Control of the pressure of SrO (rock salt) through the isotropic strain

This section finds the isotropic strain that gives SrO (rock salt) a pressure of −4.0 GPa, within 0.3 GPa. All runs used PBEsol as implemented in the unnamed plane-wave code. Only -4.77, +1.33, +1.63, +2.6 and +4.38 % are available as settings for the runs.

The first run, at +2.6 %, gives −6.1 GPa. It is known that compressing the lattice raises the pressure. The result so far was too low, so the next setting was +1.63 %. This gave −4.1 GPa. This meets the target within the tolerance. The search required two runs.